For TaNbAl2O8 (Cm), we look for the biaxial strain in the (001) plane that brings the minimum direct gap to 3.735 eV, within 0.007 eV. The runs are done with LDA in GPAW 26.7.0. Before these calculations, all structures were relaxed with a different method, PBE. Runs can only be done at -1.5, -0.75, 0, +0.75 and +1.5 %. Nothing in between is available.

At 0 %, the first calculation yields 3.780 eV. With the value too high and no trend from one run, the next calculation at −0.75 % gives 3.809 eV.

A straight line through the two latest runs crosses the target at about +1.16 %. The run at +1.5 %, nearest to this, gives 3.712 eV. Joining the last two results by a straight line gives about +0.97 % for the target. At +0.75 %, the nearest setting, the result is 3.748 eV. Settings +0.75 % and +1.5 % are neighbours, and their results enclose 3.735 eV. Both miss the tolerance. The best available choice is +0.75 %, giving 3.748 eV, while a straight line between the two results crosses the target at about +1.02 %.